# Screening crystals of four elements for a chosen shear modulus

Out of 12 crystals of four elements, which has a shear modulus of 58.8 GPa, within 3.0 GPa? I computed candidates one after another with MACE-MPA-0 in MACE.

Here are the candidates with their volume per atom, taken from earlier calculations:

```
candidate	volume per atom (Å³)
HfTaPb2O6 (Fm-3m)	14.0
Hg6TeSe3S2 (P3m1)	30.8
MnFeNi3Pt3 (P4mm)	13.4
ZrTiNbN3 (P3m1)	10.9
In2Au2SnSb (Amm2)	25.8
Cd2Co3Ni3C2 (P4mm)	11.4
CoPd3Si2Ge2 (Pm)	14.7
HfRh3Ir3As4 (Amm2)	15.9
Li4InAu2Sn (R3m)	17.4
In2CdGeP4 (I-42m)	24.9
ZrSi4Ge4C (Imm2)	20.1
ZnCuTeS (R3m)	23.1
```

For crystals of four elements, previous calculations show volume per atom and shear modulus mostly moving in opposite directions: a larger volume per atom, a lower shear modulus. The choice follows from that.

1. In2Au2SnSb goes first and gives a shear modulus of 9.3 GPa.
2. As the value fell short of the target, HfRh3Ir3As4, whose volume per atom is smaller at 15.9 Å³, was calculated next and gave 29.9 GPa.
3. Too low. A smaller volume per atom should help, so the next candidate is ZrTiNbN3, with a volume per atom of 10.9 Å³. It gives 114.9 GPa.
4. By a linear estimate the target needs a volume per atom of about 14.2 Å³. I ran HfTaPb2O6 (14.0 Å³), the nearest remaining, and got 60.7 GPa.

It matches 58.8 GPa, which ends the search after four runs.